I sought the biaxial strain in the (0001) plane at which the band gap of AlBPN (R3m) comes to 0.470 eV with a tolerance of 0.020 eV, running PBEsol calculations in VASP at several settings. The available data are limited to the settings -1, 0, +1 and +2 %.

The run at 0 %, with which I began, gives 0.625 eV. As the value is too high and its dependence on the setting is not yet known, I made a second run at +2 %. It gives 0.857 eV.

On a linear estimate from the last two runs, the target lies at about -1.3 %. The next run was therefore at -1 %, which is as close as the settings allow, and it gives 0.477 eV. That is close enough to 0.470 eV, and the search is complete.